The task in this exercise is to find the strain along [11-20] under uniaxial stress that brings the minimum direct gap of Se (P3_221) to 0.54 eV, to within 0.01 eV, using PBE+D3(BJ) as implemented in VASP 6.6.1. Calculations are available only at the following settings: -1.5, 0, +1.5 and +3 %.

A first calculation at 0 % returns 0.50 eV.

Because the result is too low and one run gives no direction, we add a run at −1.5 %, which yields 0.44 eV.

The linear estimate from the last two runs is about +1.0 %. Taking the nearest setting, +1.5 %, we find 0.54 eV.

We have reached the target of 0.54 eV within the tolerance, so we stop.